Search among crystals that contain titanium for a chosen density

This section describes a search among 10 crystals that contain titanium for a density of 9.667 g/cm³, within a tolerance of 0.200 g/cm³. Each candidate was calculated in turn with AM05 as implemented in VASP. The mean atomic mass of every candidate is known in advance and is listed below.

| candidate | mean atomic mass (u) |
|---|---|
| Ti3Co4Pt (R-3m) | 72 |
| TiO2 (Fd-3m) | 27 |
| ZrTiWSi6 (P2) | 55 |
| TiPd4Ge (P-6m2) | 91 |
| Ti4CN3 (Cmmm) | 31 |
| TiPd (R-3m) | 77 |
| TiSe2 (rutile) | 69 |
| SrTiO3 (cubic perovskite) | 37 |
| TiTaPb2O6 (P4/mmm) | 74 |
| TiAlNiCu (F-43m) | 49 |

The choice is guided by earlier results for crystals that contain titanium: those with a higher mean atomic mass mostly also have a higher density.

For the first candidate, SrTiO3, the calculation yields a density of 5.119 g/cm³. The result falls short of the target, which points to a crystal with a higher mean atomic mass. For TiTaPb2O6, with 74 u, the value is 9.700 g/cm³. This crystal satisfies the target of 9.667 g/cm³, which ends the search.